The volume per atom of Hf (hcp) as a function of isotropic strain

At which isotropic strain does the volume per atom of Hf (hcp) come to 24.0 Å³, within 0.2 Å³? We answer this with r2SCAN calculations in the unnamed code. Calculations are available only at -1.32, -0.9, 0, +2.29 and +3.51 %.

At -0.9 %, the first calculation yields 21.8 Å³. The value so far is too low. Since a stretched lattice has more volume per atom, the next run used +2.29 %, which gave 23.9 Å³. This value falls within the tolerance, and no further runs are needed.